**Crystals that contain carbon screened for Debye temperature**

The target is a Debye temperature of 549 K, within 10 K. The candidates are 11 crystals that contain carbon. They are calculated one after the other with optB88-vdW in CP2K. The following table gives the mean atomic mass, known in advance, for all candidates:

\begin{tabular}{lrr}
\hline
candidate & structure & mean atomic mass (u) \\
\hline
Hf2CN4 & P-3m1 & 60.7 \\
TaNbC2 & P4/mmm & 74.5 \\
VC & rock salt & 31.5 \\
HfTiC2 & P4/mmm & 62.6 \\
SiSnC2 & P-4m2 & 42.7 \\
TiTaC2 & P4/mmm & 63.2 \\
Ti3AuC & Pm-3m & 70.5 \\
SnC & zinc blende & 65.4 \\
HfTiCN & P4/mmm & 63.1 \\
NbC & rock salt & 52.5 \\
TaC & zinc blende & 96.5 \\
\hline
\end{tabular}

For crystals that contain carbon, mean atomic mass and Debye temperature mostly move in opposite directions in earlier results. A higher mean atomic mass thus points to a lower Debye temperature. This rule is limited to crystals that contain carbon. The search begins with NbC. The result is 743 K. This is too high. The next candidate should have a higher mean atomic mass. TaNbC2, at 74.5 u, gives 629 K. A straight line through the two latest results hits the target at a mean atomic mass of roughly 89.9 u. The best match left is TaC with 96.5 u. Its value is 381 K. The search ends without a match. The results so far and the search rule place the wanted mean atomic mass between 74.5 u and 96.5 u. None of the untried candidates falls in that range. The closest result was 629 K, for TaNbC2.